**Which of the films that contain gallium has the wanted electron affinity**

Question: which of 9 films that contain gallium has an electron affinity of 3.71 eV, within 0.05 eV? We calculate the electron affinity with HSE03 in VASP, one candidate at a time. Structure relaxation was done separately, with r2SCAN. For every candidate, the band gap is available from earlier calculations. They are listed below.

| candidate | crystal structure | film | band gap (eV) |
|---|---|---|---|
| AlGaIn3P5(11-20) | R3m | 4.0 Å | 2.470 |
| AlGa2B3N6(010) | Cm | 4.3 Å | 1.655 |
| Ga5Sb2As2P(11-20) | R3m | 4.1 Å | 1.826 |
| GaAs(001) | Pa-3 | 10.6 Å | 1.059 |
| Al3GaInP5(11-20) | R3m | 5.9 Å | 1.041 |
| Ga2InAs3(010) | Imm2 | 18.7 Å | 1.133 |
| Ga3Sb2As(100) | I-4m2 | 8.5 Å | 0.973 |
| Al2Ga3As5(100) | I-4m2 | 6.0 Å | 0.735 |
| GaIn2SbAs2(100) | Imm2 | 8.6 Å | 1.438 |

Earlier results for films that contain gallium show that those with a larger band gap mostly have a smaller electron affinity. That guides the choice here. The first run, for Ga3Sb2As(100), gives 3.88 eV. Since that is too high, we pick a crystal with a larger band gap, namely GaAs(001) at 1.059 eV. It gives 3.98 eV. The result for GaAs(001) moved away from the target, against the rule of thumb. So the band gap is not all that counts. The search goes on. Since that is too high, we pick a crystal with a larger band gap, namely GaIn2SbAs2(100) at 1.438 eV. It gives 3.69 eV. That fits, so the search stops with this crystal after three runs.